Searching crystals that contain niobium for a target formation energy

Among 12 crystals that contain niobium, which one has a formation energy of −0.880 eV/atom, to within 0.100 eV/atom? Each candidate is calculated in turn with PBE, using CP2K 2026.2.

For every candidate, the mean atomic mass is already known and is given in the following table.

```
candidate,mean atomic mass (u)
YNbO4 (P2/c),40.97
TaNbBi2 (Cm),172.95
TaNbSe3 (P2_1/m),102.15
ZrHf2NbS8 (P-4m2),66.47
YTi2NbO8 (I-4),33.79
NbAg7 (Im-3m),106.00
ScTa2NbRe2 (Cm),145.36
Ta2Nb2WGe5 (R-3m),109.47
Lu2TaNbO8 (Immm),62.65
Ta2NbC3 (C2/m),81.81
Nb3C2 (Pnma),60.55
Zr2HfNbO8 (I-42m),48.49
```

For crystals that contain niobium, previous calculations suggest that the mean atomic mass and the formation energy tend to rise together. We choose the next candidate on that basis.

The search begins with YTi2NbO8, for which the result is −3.008 eV/atom.

This is too low, so the next candidate should have a higher mean atomic mass: TaNbSe3, with 102.15 u. It gives −0.816 eV/atom.

The target of −0.880 eV/atom is met within the tolerance, so this is the crystal we wanted.